For Si3Ge3N8 (Pm), the biaxial strain in the (001) plane giving a band gap of 5.57 eV, within 0.02 eV, is located through PBE0@PBE calculations in GPAW. Before the calculations, each structure was relaxed with PBEsol. Calculations can be set up at -2.25, -1.5, -0.75 and 0 % and at no other settings.

A first calculation at 0 % yields 5.54 eV. The opening run at the end of the available range fell short of the target. With one side excluded, −1.5 % is tried next. It gives 5.73 eV. Next is −0.75 %, between −1.5 % and 0 %, which bracket the target. It gives 5.63 eV. Look at −0.75 % and 0 %. No other setting lies between them. The target of 5.57 eV falls between their results. But both results miss the tolerance. So the search ends with 0 % as the closest, at 5.54 eV. Drawing a straight line between the two results gives about −0.25 %.

Below, the runs appear in the order in which they were made, with their results.

```
strain (%)  band gap (eV)
0                    5.54
−1.5                 5.73
−0.75                5.63
```